Using GPAW 26.7.0 and PBE+D3(BJ), we sought the pressure at which the lattice parameter a of WTeS (R3m) comes to 3.313 Å, with a tolerance of 0.002 Å. The calculations are limited to 0, 1, 2 and 4 GPa.

The first run, at 0 GPa, gives 3.322 Å.
The value so far is too high. Since pressure usually shortens the lattice parameters, the next setting is 2 GPa, which gives 3.302 Å.
From a straight line through the last two runs, the estimate is 0.9 GPa. The run at 1 GPa, nearest to it, gives 3.312 Å.
After three runs, 1 GPa gives 3.312 Å, which meets the target.

All runs, in the order made:

```
pressure (GPa)  a (Å)
0               3.322
2               3.302
1               3.312
```